Task: find the strain along [010] under uniaxial stress at which Al8SbAs7 (Pm) has a uniaxial stress of 1.8 GPa (tolerance 0.3 GPa). Calculations are run with r2SCAN in VASP. Runs are possible only at the following settings: -2.4, -1.2, +1.2 and +2.4 %.

Run 1, at +1.2 %: 1.3 GPa.

Because more stretching needs more tensile stress, and the value obtained so far is too low, the search was moved to +2.4 %. This run gave 2.6 GPa. The search ends without a match. +1.2 % and +2.4 % are adjacent settings whose results bracket the target of 1.8 GPa, yet both fall outside the tolerance. +1.2 % comes closest, at 1.3 GPa. Linear interpolation between them gives about +1.7 % for the target.